Here is how I searched 11 mercury-doped crystals for a substitution energy of 0.564 eV, within 0.080 eV. The runs used r2SCAN in the unnamed code, one candidate at a time. Earlier calculations give the distance to the site's neighbours for each candidate:

| candidate | crystal structure | defect | mean distance to neighbours (Å) |
|---|---|---|---|
| GaAs | wurtzite | Hg-doped, cell of 36 atoms | 2.589 |
| CdTe | wurtzite | Hg-doped, cell of 36 atoms | 2.849 |
| AlGaInP3 | P3m1 | Hg-doped, cell of 24 atoms | 2.534 |
| MnAlGe | P4/nmm | Hg-doped, cell of 24 atoms | 2.769 |
| TaAl3 | I4/mmm | Hg-doped, cell of 36 atoms | 2.861 |
| Ga3InAs4 | Amm2 | Hg-doped, cell of 32 atoms | 2.581 |
| Th3In5 | Cmcm | Hg-doped, cell of 32 atoms | 3.264 |
| AlGaIn2Sb3As | Cm | Hg-doped, cell of 32 atoms | 2.739 |
| TiAl2 | I4_1/amd | Hg-doped, cell of 24 atoms | 2.851 |
| ScAl2In3N6 | P31m | Hg-doped, cell of 36 atoms | 2.248 |
| ScGaInSb3 | I4mm | Hg-doped, cell of 30 atoms | 3.040 |

For mercury-doped crystals, earlier results show a clear trend. A larger distance to the site's neighbours usually means a lower substitution energy. So I picked candidates with that in mind.

1. Hg-doped TaAl3 came first, with a result of 1.548 eV.
2. The value was too high, so the next candidate needed a larger distance to the site's neighbours. Hg-doped ScGaInSb3 has 3.040 Å. Its result was 0.597 eV.

That matches 0.564 eV within the tolerance. This is the one. It took two runs.